Which of the 14 crystals that contain zinc has a transverse speed of sound of 1.77 km/s, give or take 0.08 km/s? I checked one candidate at a time with MACE-MPA-0 calculations in MACE. From calculations done before, the volume per atom of each candidate is as follows:

```
candidate       structure  volume per atom (Å³)
Mg2ZnCdAgAu          P3m1                 18.82
ThZnIr              P-62m                 20.50
Mg2Zn2SiGeS8         C2/m                 19.46
MgZn3Cd2O6           P31m                 13.80
MgZn2HgSe4           Pmm2                 26.25
Zn2HgO3              P3m1                 14.18
ZnTl2SnS4            C2/m                 24.22
MgZnSe2                Cm                 25.51
ZnCd3S4             P-43m                 24.61
Mg2Zn2CdTe5          Imm2                 33.01
Zn4SiGe3O12            R3                  9.65
Ba2ZnHgO4          P4/mmm                 19.40
Zn2CdO3            P6_3mc                 13.83
Mg3Zn3Al3GaO12         Cm                 11.03
```

Earlier results for crystals that contain zinc show that those with a larger volume per atom mostly have a lower transverse speed of sound, so I used that to guide the choice. The first candidate was MgZn2HgSe4, and its transverse speed of sound came out as 1.87 km/s. With the result too high, Mg2Zn2CdTe5 came next because of its larger volume per atom (33.01 Å³). It gave 1.78 km/s. That puts it within the tolerance, so I stopped the search with this crystal.